A crystal with a chosen formation energy among crystals of space group Imm2 that contain nitrogen

The question is which of 11 crystals of space group Imm2 that contain nitrogen has a formation energy of -0.836 eV/atom, to within 0.060 eV/atom. We answer it with PET-MAD-S 1.6 calculations in UPET 0.3.1, one candidate at a time.

Earlier calculations provide the volume per atom for every candidate, as the following table shows.

```
candidate,volume per atom (Å³)
ZrHf2Ta2N5,11.33
ZrHfTi3N5,10.57
AlIn2As2N,21.27
Zr2Hf2NbC3N2,12.13
AlIn3P2N2,19.03
B5P3N2,9.24
GaIn2N3,14.07
YSc3AlN5,11.48
Hf3TiVN5,10.72
AlB2PN2,12.82
Hf2NbCN2,11.64
```

For crystals of space group Imm2 that contain nitrogen, earlier results link a larger volume per atom to a higher formation energy in most cases, which directs the search.

We start with ZrHf2Ta2N5, whose formation energy comes out at -1.563 eV/atom. To bring the value up, we select GaIn2N3, whose volume per atom of 14.07 Å³ is larger, and obtain -0.269 eV/atom. The straight line through the last two results meets the target at a volume per atom of about 12.87 Å³, so AlB2PN2, with 12.82 Å³, comes next. It gives -0.811 eV/atom. The result identifies this crystal as the one sought.